# Searching crystals of three elements for a target elastic constant C13

This search goes through 12 crystals of three elements looking for an elastic constant C13 of 99.6 GPa, within 3.0 GPa. We run SevenNet-l3i5+D3(BJ) in SevenNet on one candidate at a time.

The table below collects the volume per atom of each candidate, taken from earlier calculations.

\begin{tabular}{lr}
\hline
candidate & volume per atom (Å³) \\
\hline
Al2AsP (R3m) & 21.35 \\
Sr2NF (R-3m) & 18.72 \\
HfSn4Se10 (P-3m1) & 25.93 \\
HfSeS (P3m1) & 23.01 \\
Al4Se3S (P3m1) & 24.15 \\
ZnPbP2 (I-42d) & 23.98 \\
Ga4Se3S (P3m1) & 23.86 \\
In4Se3S (P3m1) & 28.98 \\
AgSbO2 (P4mm) & 14.14 \\
Sc3InO6 (R3) & 12.07 \\
LiScO2 (R-3m) & 12.36 \\
LuYO3 (P3m1) & 13.04 \\
\hline
\end{tabular}

Earlier results for crystals of three elements show that those with a larger volume per atom mostly have a lower elastic constant C13. We use this to guide the choice.

1. Our first calculation, for Sr2NF, gives 29.6 GPa.
2. That is too low, so we moved to a crystal with a smaller volume per atom: Sc3InO6, at 12.07 Å³. It gives 117.6 GPa.
3. Drawing a straight line through the two latest results, the target should sit at a volume per atom of roughly 13.43 Å³. Among those left, LuYO3 is nearest at 13.04 Å³. Its result is 99.6 GPa.

With that, we have found the crystal we wanted, and no further candidates need checking.